Our question is at what strain along [0001] under uniaxial stress the density of Zr4HfCN4 (R-3m) reaches 8.49 g/cm³, allowing a tolerance of 0.01 g/cm³. To answer it, we run calculations with LDA in VASP. Only 0, +1.5, +3 and +4.5 % are available as settings for the runs, and any answer must be chosen from among them.

To get started, we calculate at 0 % and obtain 8.66 g/cm³. With a value that is too high, we can use what physics tells us to pick the next setting. In this case stretching a crystal usually lowers its density, which points toward +1.5 %, and that setting gives 8.61 g/cm³.

If we draw a straight line through the two most recent results, it meets the target near +5.1 %. We therefore run at +4.5 %, the closest available setting, and get 8.49 g/cm³. This is close enough to 8.49 g/cm³ to count as a match, so no further runs are needed. In total we made three runs.

For reference, here are all of these runs again, in the order they were made.

| strain (%) | density (g/cm³) |
|---|---|
| 0 | 8.66 |
| 1.5 | 8.61 |
| 4.5 | 8.49 |